### Finding the biaxial strain in the (100) plane at which LaLuO3 (P2_1/m) reaches a chosen volume per atom

Problem: at which biaxial strain in the (100) plane does the volume per atom of LaLuO3 (P2_1/m) reach 14.50 Å³, within 0.02 Å³? We answer this with PBEsol calculations in VASP 6.6.1. Calculations are available only at the following settings: -1.2, 0, +1.2 and +2.4 %.

The first run, at 0 %, gives 14.19 Å³. So far the result is too low. We know that stretching a crystal usually gives it more volume. Following that, the next run uses +1.2 % and yields 14.34 Å³. A straight line through the last two runs reaches the target at about +2.5 %. The nearest available setting is +2.4 %, which gives 14.49 Å³. Since this result is within the tolerance of the target, no further run is needed.